Goal: a volume per atom of 25.88 Å³ (within 0.02 Å³) for BaCd2P2 (P-3m1), reached by changing the biaxial strain in the (0001) plane. Calculations were done with CHGNet 0.3.0 in the chgnet package. Calculations could be set up at -2.4, -1.6, -0.8 and 0 % and at no other settings.

A first run was made at −0.8 % and gave 26.21 Å³. Because stretching a crystal usually gives it more volume and the last result was too high, the next setting followed directly: −2.4 %. Its run gave 25.87 Å³. This was within the tolerance, so the search ended after two runs. Exactly 25.88 Å³ would lie at about −2.353 %, interpolated between the runs.